Task: find the strain along [0001] under uniaxial stress at which InAlN2 (R3m) has a mean nearest-neighbour distance of 1.9791 Å, within 0.0009 Å. The runs use PET-OMAD-S in UPET. Runs are possible only at -1.6, -0.8, 0, +0.8 and +1.6 %.

The calculation at -1.6 % comes first. It gives 1.9652 Å. The result is too low. Recall that stretching a crystal usually moves its atoms apart. We therefore try 0 % and get 1.9742 Å.

From the last two runs, a straight line puts the target at about +0.87 %. The nearest setting is +0.8 %. There we get 1.9789 Å. The value lies within the tolerance, so we stop.